Finding the biaxial strain in the (010) plane at which Zn5CdO6 (Cm) reaches a target mean nearest-neighbour distance

For Zn5CdO6 (Cm), the biaxial strain in the (010) plane is sought at which the mean nearest-neighbour distance comes to 1.989 Å, with a tolerance of 0.001 Å. Each run is a CHGNet 0.3.0+D3(BJ) calculation in the chgnet package. Calculations are available only at -4.5, -3, -1.5 and 0 %.

A first calculation at 0 % yields 1.999 Å.

It is known that stretching a crystal usually moves its atoms apart. Given a result that is too high, the search continued with -3 %, which gave 1.989 Å.

The target of 1.989 Å is met at -3 %, where the value is 1.989 Å. The search required two runs.